### Candidates from crystals of space group R32 for a required band gap

Which of 10 crystals of space group R32 has a band gap of 0.81 eV, within 0.20 eV? The band gap is calculated with LAK in VASP 6.6.1, one candidate at a time. Geometries: taken from a prior relaxation with PBEsol. Each candidate's mean atomic mass, known beforehand, is listed below.

```
candidate	mean atomic mass (u)
SrLa2TiO6	51
VAlSe3	63
SrTiBi2O6	65
Ni3S2	48
BaSc2ZrO6	41
CaSc2ZrO6	32
Au5Sb	184
SrSc2ZrO6	36
VAlS3	35
Cd5Sn	113
```

Guide for the search: among crystals of space group R32, the mean atomic mass and the band gap have mostly moved in opposite directions in earlier results, a higher mean atomic mass going with a smaller band gap.

Began with CaSc2ZrO6 and got 3.81 eV. Since the last result is too high, tried Cd5Sn (a higher mean atomic mass, 113 u) and got 0.00 eV. Since the last result is too low, tried SrTiBi2O6 (a lower mean atomic mass, 65 u) and got 0.90 eV. This crystal meets the target of 0.81 eV. Search ended after three runs.